**Which of the crystals of space group R-3 that contain oxygen has the wanted minimum direct gap**

The task is to find, among 12 crystals of space group R-3 that contain oxygen, a crystal with a minimum direct gap of 4.952 eV, to within 0.200 eV. Each candidate is calculated separately with SCAN in VASP. A different method, PBEsol, was used to relax the structures first. We start from what is known. The following table lists the mean atomic mass of each candidate.

| candidate | mean atomic mass (u) |
|---|---|
| ScAlO3 | 23.99 |
| GaInO3 | 46.51 |
| BaTiB2O6 | 30.28 |
| Li8ZrO6 | 16.18 |
| In6WO12 | 56.04 |
| YScO3 | 36.37 |
| InAgGe2O6 | 46.39 |
| TiCdB2O6 | 27.79 |
| AlCoO3 | 26.78 |
| CaMgC2O6 | 18.44 |
| TlAgGe2O6 | 55.35 |
| TiMnO3 | 30.16 |

In earlier results for crystals of space group R-3 that contain oxygen, crystals with a higher mean atomic mass mostly show a smaller minimum direct gap. The choice of candidate follows this trend.

We start the search with Li8ZrO6 and obtain 5.783 eV. We are above the target, so the next crystal should have a higher mean atomic mass. ScAlO3 fits, with 23.99 u, and gives 5.148 eV. That value is near enough to the target, and we stop here with this crystal.